# Finding the strain along [001] under uniaxial stress at which Ta3NbRu4 (I4/mmm) reaches a target density

The density of Ta3NbRu4 (I4/mmm) depends on the strain along [001] under uniaxial stress. Runs with MACE-MPA-0 in MACE are used to find where it comes to 13.138 g/cm³, within 0.010 g/cm³. Runs can only be done at 0, +1.2, +2.4 and +3.6 %. Nothing in between is available.

At +1.2 %, the first calculation yields 13.273 g/cm³.

The value so far is too high. Since stretching a crystal usually lowers its density, the next run moves to +3.6 %, which gives 13.137 g/cm³.

This lies within the tolerance, and the search ends.

An exact value of 13.138 g/cm³ would lie at about +3.58 %, by interpolation between runs.